## Searching crystals of space group C2/m for a target minimum direct gap

We calculate the minimum direct gap of 8 crystals of space group C2/m one after another, with PBE in SIESTA 5.4.2, until one lands within 0.100 eV of 3.942 eV. A prior relaxation with r2SCAN supplies the structures used here.

The following list shows the mean atomic mass, known for all candidates.

```
candidate    mean atomic mass (u)
Al2O3                        20.4
Mg4HfTiO8                    32.3
Sc2AlIn2N5                   41.7
Ba2TaBiO6                    76.1
Mg4HfSnO8                    37.3
Ge8Te3Se2S3                  76.1
Sc2O3                        27.6
Pb6SeS5                     123.5
```

Among crystals of space group C2/m, earlier results show that a higher mean atomic mass mostly goes with a smaller minimum direct gap. This guides the choice.

The candidate Mg4HfTiO8 goes first and gives 3.023 eV. The result stays under the target. The next candidate, Al2O3, has a lower mean atomic mass (20.4 u) and gives 5.032 eV. The last two results, joined by a straight line, call for a mean atomic mass near 26.9 u. Among the candidates left, Sc2O3 at 27.6 u comes nearest and gives 3.947 eV. That is within the tolerance, so this crystal is the one sought. The search stops here.